Locating a target value of density of states near the Fermi level among films that contain nitrogen

We sought, among 10 films that contain nitrogen, a crystal with a density of states near the Fermi level of 0.59 states/eV per atom, within 0.02 states/eV per atom. The density of states near the Fermi level was calculated for one candidate at a time with PBEsol in VASP 6.6.1.

Each candidate's mean nearest-neighbour distance is already known from earlier calculations, and the values are tabulated as follows.

| candidate | crystal structure | film | mean nearest-neighbour distance (Å) |
|---|---|---|---|
| HfN(001) | rock salt | 13.5 Å | 2.195 |
| Ti2TaWN2(110) | P4mm | 6.5 Å | 2.037 |
| CrMoCN(11-20) | P3m1 | 4.2 Å | 1.948 |
| TiWN2(11-20) | P-6m2 | 7.1 Å | 2.066 |
| Ta3CN2(010) | Amm2 | 9.0 Å | 2.037 |
| Hf2VCN2(010) | Imm2 | 6.6 Å | 2.120 |
| ZrHfCN(110) | P4/mmm | 9.2 Å | 2.207 |
| Zr4CN3(010) | C2/m | 6.5 Å | 2.155 |
| Zr3PN2(10-10) | – | 8 Å, P at the surface | 2.315 |
| HfMoN2(11-20) | P-6m2 | 4.5 Å | 2.032 |

Previous results for films that contain nitrogen show a general tendency for the density of states near the Fermi level to be lower when the mean nearest-neighbour distance is larger, and candidates were chosen with this in mind.

The first calculation, for HfN(001), yields a density of states near the Fermi level of 0.27 states/eV per atom. The result is under the target, so we moved to HfMoN2(11-20), a crystal with a smaller mean nearest-neighbour distance (2.032 Å). Its value is 0.59 states/eV per atom. This is the crystal sought, identified after two runs.